Calculations with PET-OMat-S in UPET are used to find out which biaxial strain in the (001) plane brings the mean nearest-neighbour distance of NaHO (Cmcm) to 1.4301 Å, to within 0.0006 Å. Only a fixed set of settings is available for the runs, namely -3, -2, -1 and 0 %.

The first run, at 0 %, gives 1.4265 Å. Since the first result was too low and it came from the setting at the very end of the range, the search had to move in the only direction left. This led to −1 %, which gave 1.4302 Å. The result is within the tolerance, so the search is complete after two runs.